Tuning the density of Si3N4 (P31c) by biaxial strain in the (0001) plane

This search looks for the biaxial strain in the (0001) plane at which the density of Si3N4 (P31c) hits 2.98 g/cm³ to within 0.01 g/cm³, using SevenNet-l3i5 as implemented in SevenNet. Runs are possible only at 0, +1, +2 and +3 %.

Our first setting is 0 %. It gives 3.12 g/cm³.

The value so far is too high. Since stretching a crystal usually lowers its density, the next setting to try is +2 %, which gives 3.03 g/cm³.

Fitting a straight line to the last two runs gives an estimate of about +3.1 %. We take +3 %, as close as we can get, and obtain 2.98 g/cm³.

This is close enough to the target of 2.98 g/cm³, and the search stops after three runs.